# MgWS4 (P2/c): control of the minimum optical phonon frequency by variation of the biaxial strain in the (100) plane

For MgWS4 (P2/c), the biaxial strain in the (100) plane is sought at which a minimum optical phonon frequency of 44.27 cm⁻¹ is obtained, with a tolerance of 0.80 cm⁻¹. All runs were carried out with r2SCAN in the unnamed plane-wave code. Only the settings -4.5, -3, -1.5 and 0 % could be sampled in the runs.

At 0 %, a value of 30.92 cm⁻¹ is obtained. Since the value at the extreme setting used first was too low, the search was continued on the only remaining side, with −3 %. A value of 44.79 cm⁻¹ was obtained. This result meets the target within the tolerance. The search was accordingly concluded, two runs having been made in all. Interpolating between the results, a value of exactly 44.27 cm⁻¹ corresponds to a setting of approximately −2.89 %.